Among 10 crystals that contain copper, a crystal with an effective electron mass of 0.666 mₑ, within 0.010 mₑ, is sought. Candidates are calculated one after the other with PBE+U in SIESTA.

Below, the candidates are listed together with their minimum direct gap, known from earlier calculations.

| candidate | structure | minimum direct gap (eV) |
|---|---|---|
| TaNbCu2O6 | R3 | 1.237 |
| CuScO2 | R-3m | 2.645 |
| YCuO2 | R-3m | 3.101 |
| Cs2CuSbF6 | P4/mmm | 0.330 |
| YAl2Cu3O6 | C2/m | 1.940 |
| ScAlCu2O4 | C2/m | 2.192 |
| CuPb2BrO2 | R-3m | 2.063 |
| AlGaCu2O4 | C2/m | 1.658 |
| La2YCu3O6 | C2/m | 2.925 |
| ScInCu2O4 | C2/m | 1.288 |

For crystals that contain copper, it is known from earlier results that a larger minimum direct gap mostly goes with a larger effective electron mass. Candidates are chosen with this in mind. A first calculation was made for Cs2CuSbF6, giving 0.445 mₑ. The value is too low. The search moves to a larger minimum direct gap. For CuPb2BrO2, with 2.063 eV, the result is 0.557 mₑ. To bring the result up, a candidate with a larger minimum direct gap is needed. The next calculation is for La2YCu3O6, with a minimum direct gap of 2.925 eV, and gives 0.759 mₑ. The linear estimate based on the last two results is a minimum direct gap of about 2.528 eV. Since CuScO2, with 2.645 eV, comes nearest among the remaining candidates, it was chosen, and 0.671 mₑ was found. Since this crystal meets the target, it is taken as the result of the search, which required four runs.